To determine the share of In replaced by Al at which GaIn4As5 (Cm) attains a band gap of 1.04 eV, within 0.06 eV, a series of r2SCAN calculations was carried out in GPAW. Calculations are available only at 37.5, 62.5, 75 and 100 %, so the search is confined to these settings.

A first run at 37.5 % produces 0.58 eV.

With the first run placed at one end of the range of settings and its result too low, the remaining candidates all lay on one side, and the following run, at 62.5 %, gave 1.05 eV.

That result falls within the tolerance, which brought the search to an end.

The runs suggest, on interpolation, that exactly 1.04 eV is reached at about 62.0 %.